Matching a required band gap within films that contain lithium

The search covers 9 films that contain lithium and seeks a band gap of 1.2 eV, within 0.2 eV. The band gap of each candidate is calculated separately with PBEsol in VASP.

The mean nearest-neighbour distance of the candidates, as obtained in earlier calculations, is summarised in the following table.

| candidate | crystal structure | film | mean nearest-neighbour distance (Å) |
|---|---|---|---|
| Li4SiGeO6(010) | Cm | 9.5 Å | 1.745 |
| LiInSe2(010) | Pna2_1 | 8.4 Å | 2.513 |
| Li2GaPTe(110) | P4/mmm | 10.1 Å | 2.512 |
| LiMgSn(110) | half-Heusler | 4.5 Å | 2.831 |
| Li2ZnGeO4(010) | C2/m | 4.4 Å | 1.860 |
| KLi2(001) | – | 8 Å, Li at the surface | 3.259 |
| LiF(001) | rock salt | 10.0 Å | 1.989 |
| LiScS2(11-20) | P-6m2 | 17.4 Å | 2.475 |
| LiRh2As(110) | Heusler | 8.3 Å | 2.484 |

Within films that contain lithium, earlier results link a larger mean nearest-neighbour distance to a smaller value of band gap in most cases. The candidates are chosen accordingly.

The first candidate is Li2GaPTe(110), with a band gap of 0.0 eV. To raise the value, the next candidate is LiScS2(11-20), with a smaller mean nearest-neighbour distance of 2.475 Å. Its result is 1.2 eV. This is the crystal that was looked for, and the search ends.